We search 10 crystals that contain oxygen for a mean nearest-neighbour distance of 2.022 Å, allowing 0.020 Å either way. One candidate at a time, the mean nearest-neighbour distance is calculated with SevenNet-l3i5+D3(BJ) in SevenNet.

The mean atomic mass of the candidates is already available and is listed here.

| candidate | structure | mean atomic mass (u) |
|---|---|---|
| MgSnO2 | P2_1/m | 43.8 |
| Ba3TaNbO8 | R3m | 62.6 |
| HfO2 | P4_2/nmc | 70.2 |
| LaYNb2O8 | I-4 | 45.1 |
| K2BaSnO4 | C2/m | 49.8 |
| Bi2Te2O | C2/m | 137.8 |
| Ta2O5 | Pbam | 63.1 |
| SiGeO4 | C222_1 | 27.5 |
| Si3GeO8 | Cmmm | 23.7 |
| Ba3HfTi2O9 | Amm2 | 55.3 |

Earlier results for crystals that contain oxygen show that those with a higher mean atomic mass mostly have a larger mean nearest-neighbour distance as well. We use this to guide the choice among the candidates.

The search opens with Si3GeO8, whose calculated mean nearest-neighbour distance is 1.783 Å. That is too low, so next we take a crystal with a higher mean atomic mass: LaYNb2O8, whose mean atomic mass is 45.1 u. It gives 1.982 Å. From a straight line through the previous two results, the target should sit at a mean atomic mass near 49.4 u. The best match left is K2BaSnO4, whose mean atomic mass is 49.8 u, and it gives 2.329 Å. After three runs, we have to stop here. The results and the search rule point to a mean atomic mass somewhere from 45.1 u to 49.8 u, and no candidate we have not yet tried lies in that window. The nearest we came was LaYNb2O8's value of 1.982 Å.